**Target minimum direct gap of WMo3S8 (Pmm2): scan over pressure**

The question was at which pressure the minimum direct gap of WMo3S8 (Pmm2) would come to 1.27 eV, with a tolerance of 0.01 eV. Calculations with PBE+D3(BJ) in VASP were used to answer it. Runs could be carried out only at 0, 1.5, 3 and 4.5 GPa.

We started at 0 GPa, which gave 1.42 eV.

The opening run sat at one end of the range of settings, and its result was too high. That left settings on one side only, and the run at 1.5 GPa that followed gave 1.36 eV.

The change was in the right direction but too small, so we went on to 4.5 GPa and obtained 1.27 eV.

This was close enough to the target, and we stopped the search at that point.